The volume per atom of 12 crystals of three elements is computed candidate by candidate at the PBE level in VASP 6.6.1 until a value of 25.4 Å³ within 0.7 Å³ is obtained.

For every candidate, the mean atomic mass is already available and is listed below.

```
candidate	mean atomic mass (u)
Mn3Ni9Ge4 (P4/mmm)	61.5
ZrWO4 (Pc)	56.5
Si2GePb5 (Cm)	145.6
InNi2Sb (P2_1)	88.5
ScCo6Ge6 (P6/mmm)	64.2
CaPbSe2 (P4/mmm)	101.3
Al3As2P (Imm2)	43.6
AlInSe3 (C2/m)	75.7
Al2Co2Cu (R-3m)	47.1
SrZn2Si2 (P-3m1)	54.9
LiAu2Sb2 (I4/mmm)	128.9
Er4Ga6Ni7 (Im-3m)	88.1
```

For crystals of three elements, it is known from earlier results that the volume per atom is mostly larger where the mean atomic mass is higher. This relation is applied when candidates are chosen.

InNi2Sb is calculated first and gives 16.8 Å³. As the result is too low, LiAu2Sb2 is calculated next, its mean atomic mass of 128.9 u being higher. It yields 25.7 Å³. This crystal is therefore the one sought, and the search was ended after two runs.